**Locating the biaxial strain in the (0001) plane at which Al2AsP (P3m1) reaches a set mean nearest-neighbour distance**

At which biaxial strain in the (0001) plane does the mean nearest-neighbour distance of Al2AsP (P3m1) reach 2.3949 Å, within 0.0010 Å? We answer this with PBEsol+D3(BJ) calculations in Quantum ESPRESSO 7.5. The available runs cover 0, +1.2, +2.4 and +3.6 % and no other settings.

A first run at 0 % yields 2.3737 Å. Setting +2.4 % is tried next and gives 2.3948 Å. The choice follows from the last result being too low, since stretching a crystal usually moves its atoms apart. This is within the tolerance, so the search stops here.